# Looking among films that contain mercury for one with a given band gap

Among 11 films that contain mercury, which one reaches a band gap of 1.92 eV, within 0.08 eV? Candidates are calculated one by one with PBEsol in VASP.

The table below lists the mean nearest-neighbour distance of each candidate, as known from earlier calculations.

| candidate | crystal structure | film | mean nearest-neighbour distance (Å) |
|---|---|---|---|
| Zn3HgS4(11-20) | P3m1 | 7.7 Å | 2.2957 |
| ZnHgS2(11-20) | – | 8 Å, S at the surface | 2.3320 |
| Mg3HgTe3S(11-20) | P3m1 | 4.5 Å | 2.5964 |
| MgHg2Te3(100) | I-4m2 | 4.6 Å | 2.7428 |
| HgSn3(0001) | P6_3/mmc | 8.2 Å | 3.1848 |
| Mg6CdHg(10-11) | – | 7 Å, Hg at the surface | 2.9327 |
| CdHgS2(11-20) | – | 8 Å, S at the surface | 2.4782 |
| ZnHgSeS(11-20) | P3m1 | 8.0 Å | 2.3823 |
| KHgSb(11-20) | P6_3/mmc | 7.2 Å | 2.9619 |
| MgHg4S5(100) | I-4m2 | 6.2 Å | 2.4699 |
| HgTe(100) | zinc blende | 4.6 Å | 2.7458 |

Among films that contain mercury, a larger mean nearest-neighbour distance mostly goes with a smaller band gap, at least in earlier results. That is a useful guide here.

The first candidate is HgSn3(0001), and its band gap comes out as 0.00 eV. Since the result is below the target, I picked MgHg4S5(100), with a smaller mean nearest-neighbour distance of 2.4699 Å, and got 0.84 eV. The value falls short, so the choice falls on Zn3HgS4(11-20), which has a smaller mean nearest-neighbour distance of 2.2957 Å. It gives 1.88 eV. It falls within the tolerance, so the crystal has been found.